A crystal with a band gap of 4.4 eV within 0.2 eV is sought among 11 crystals that contain germanium. The calculations, performed one candidate at a time, employ LDA in VASP 6.6.1. Prior to these calculations, all structures had been relaxed using r2SCAN.

The mean atomic mass of each candidate, already known, is listed below.

```json
[
  {"candidate": "HgGeS", "structure": "P3m1", "mean atomic mass (u)": 102},
  {"candidate": "Hf4Ni7Ge6", "structure": "Im-3m", "mean atomic mass (u)": 92},
  {"candidate": "ZrTiGe2O6", "structure": "P4/mmm", "mean atomic mass (u)": 38},
  {"candidate": "Pd2SiGe", "structure": "Pmc2_1", "mean atomic mass (u)": 78},
  {"candidate": "Mg2TiGeSe6", "structure": "R3", "mean atomic mass (u)": 64},
  {"candidate": "Si7Ge", "structure": "Pm", "mean atomic mass (u)": 34},
  {"candidate": "Si5Ge3PbC3", "structure": "P3m1", "mean atomic mass (u)": 50},
  {"candidate": "Y2Pt2GeSn", "structure": "P-4m2", "mean atomic mass (u)": 127},
  {"candidate": "SiGeO4", "structure": "P2", "mean atomic mass (u)": 27},
  {"candidate": "SiGeO4", "structure": "Fmmm", "mean atomic mass (u)": 27},
  {"candidate": "Zn4SiGeO8", "structure": "P3m1", "mean atomic mass (u)": 35}
]
```

For crystals that contain germanium, prior data suggest that the mean atomic mass and the band gap move in opposite directions: a higher mean atomic mass mostly coincides with a smaller band gap. This relation is used to guide the search. The search starts with Pd2SiGe, which gives 0.0 eV. The result being too low, the search proceeds to SiGeO4 (P2), whose mean atomic mass of 27 u is lower. It returns 4.3 eV. This crystal is therefore the one sought, and the search ends after two runs.